Adjustment of thickness of a film with (110) faces toward a set work function for AlNiCu (half-Heusler)

The work function of AlNiCu (half-Heusler) was to be brought to 4.39 eV, within 0.01 eV, by choosing the thickness of a film with (110) faces. Each run used PBE in GPAW. Runs were possible only at 3.9, 5.9, 7.9 and 9.9 Å.

The first run, at 9.9 Å, gave 4.34 eV.

An initial value below the target, obtained at the limit of the range, left settings on only one side to try. Next was 7.9 Å: 4.39 eV.

As this lay within the tolerance, the search stopped here, having used two runs.